The question is at which strain along [100] under uniaxial stress the transverse strain of CuAg5Sn2 (Pmm2) reaches -0.496 %, within 0.100 %. Calculations with r2SCAN in the unnamed code answer it. Runs are available only at the following settings: -3, -1.5, +1.5 and +3 %.

Starting at -1.5 % gives a value of 0.616 %. The value so far is too high. It is known that a crystal that is stretched in one direction usually shrinks across it. The next setting is chosen on the side this points to. That setting is +3 %. It gives -1.098 %.

A straight line through the two latest points reaches the target at roughly +1.4 %. The setting +1.5 % comes closest. The run there gives -0.563 %. This value counts as a match for the target of -0.496 %. The search ends here.

All runs described above appear in the following table. They are given in the order of execution.

```json
[
  {"strain (%)": -1.5, "transverse strain (%)": 0.616},
  {"strain (%)": 3, "transverse strain (%)": -1.098},
  {"strain (%)": 1.5, "transverse strain (%)": -0.563}
]
```